Finding the pressure that gives NaLi2F3 (Immm) a set change in volume per atom

The change in volume per atom of NaLi2F3 (Immm) depends on the pressure. We look for the setting that gives -7.76 %, within 0.30 %. Each run uses PBEsol in the unnamed plane-wave code. We restrict the search to the settings we can compute, which are 1.5, 3, 4.5 and 6 GPa.

At 1.5 GPa the calculation gives -2.35 %.

The first run used a setting at one end of the range and gave a value that is too high. Only settings on one side remain. The next run therefore uses 4.5 GPa, which gives -6.26 %.

A straight line through the last two runs reaches the target at about 5.7 GPa. The nearest available setting is 6 GPa. It gives -7.94 %.

This lies within the tolerance of the target, so the search ends.